Here we search for one setting. What biaxial strain in the (001) plane brings the density of Ba2ScTaO6 (P4/mmm) to 6.933 g/cm³? We accept any result within 0.020 g/cm³. The runs use the unnamed code with PBE. The available settings are -3.6, -2.4, -1.2 and 0 %. No values in between can be computed here.

The first run is at −2.4 %. It gives 7.156 g/cm³.

We are too high at the moment. Recall that stretching a crystal usually lowers its density. This points us to 0 %, which gives 6.933 g/cm³.

That meets the tolerance. No further runs are needed.